The goal is a crystal with a volume per atom of 14.598 Å³. A deviation of up to 0.400 Å³ is accepted. There are 12 crystals of four elements to choose from. We calculate them one by one with PBEsol in VASP.

The table below gives the known mean atomic mass of each candidate.

```
candidate    structure  mean atomic mass (u)
Sc2AlGa3N6        P3m1                 34.18
La2NbZnO6       P4/mmm                 53.21
HfTiNi2Si2       P-4m2                 66.65
Ca3HfTiO7         I4mm                 38.22
Cs6ZnSnS6           Cm                 83.85
CaSiBN          P4/nmm                 23.25
HfTiCu2Ge2        I4mm                 83.12
V4AlGaB4          Cmmm                 34.37
MgBeCdS3          P3m1                 40.32
LaCBrN2         P2_1/m                 51.77
Co2Pd2IrSi5       P4mm                 66.34
LiV2BiO7            C2                 39.07
```

In earlier results for crystals of four elements, the mean atomic mass and the volume per atom mostly rise together. A higher mean atomic mass thus points to a larger volume per atom. This guides the choice.

First comes Sc2AlGa3N6. Its result is 9.838 Å³. The value falls short of the target. A higher mean atomic mass is called for. La2NbZnO6 has 53.21 u and gives 12.679 Å³. A linear estimate from the last two results points to a mean atomic mass near 66.06 u. The closest remaining candidate is Co2Pd2IrSi5 (66.34 u). Its result is 12.324 Å³. The calculation for Co2Pd2IrSi5 moved away from the target. So the rule based on the mean atomic mass does not always hold. The search proceeds. Since the result is too low, HfTiNi2Si2 comes next. Its mean atomic mass of 66.65 u is higher. The calculation gives 14.823 Å³. This meets the target of 14.598 Å³, so the search ends here.